Which of 13 crystals that contain vanadium has a mean nearest-neighbour distance of 2.362 Å, within 0.020 Å? To answer this, the mean nearest-neighbour distance was calculated for one candidate at a time with PBE in VASP.

Each candidate's mean atomic mass, known before the search, is shown below.

| candidate | mean atomic mass (u) |
|---|---|
| Ti2NbVO8 (Immm) | 30.63 |
| VNi2RuSi8 (P4/mmm) | 41.17 |
| MgV2O6 (C2/m) | 24.69 |
| NbVN2 (Pmm2) | 42.97 |
| Ta3VN4O4 (Cm) | 59.48 |
| NbV2BC2 (P3m1) | 38.27 |
| Nb2VN3 (P-62m) | 46.46 |
| VMoS5 (I4mm) | 43.88 |
| VAu2CS (P-6m2) | 97.79 |
| Ta3VC4 (C2/m) | 80.23 |
| BaCaV2O6 (P-6m2) | 37.53 |
| Ti3VCN (Imm2) | 36.76 |
| V2ZnP4O14 (P-1) | 24.53 |

Since, for crystals that contain vanadium, a higher mean atomic mass has mostly been found together with a larger mean nearest-neighbour distance, this trend served as a guide for the choice.

The first candidate is VMoS5, with a calculated mean nearest-neighbour distance of 2.214 Å.

Since the value falls short, a candidate with a higher mean atomic mass comes next. That is Ta3VN4O4 (59.48 u), which gives 1.904 Å.

This step, to Ta3VN4O4, took the result away from the target despite the rule of thumb, and the mean atomic mass is therefore not all that matters. Since the value is below the target, the next choice is VAu2CS, whose mean atomic mass is higher at 97.79 u. The result is 2.354 Å.

Because this result lies within the tolerance, this crystal is the one sought, identified after three runs.